Sought: the biaxial strain in its plane that gives Zr4Se7S (single layer) a minimum direct gap of 0.618 eV ± 0.030 eV. Method: WC. Program: GPAW 26.7.0. Lattice parameters and atomic positions come from an earlier relaxation with PBE. Calculations are available only at -1.5, 0, +1.5 and +3 %.

Run 1: 0 %, result 0.515 eV. Too low, and with a single point the direction is undetermined. A second run at +1.5 % yields 0.684 eV. The search ends without a match. Settings 0 % and +1.5 % are neighbours and their results enclose 0.618 eV, yet both fall outside the tolerance. Closest: +1.5 %, 0.684 eV. Interpolated setting for the target: about +0.9 %.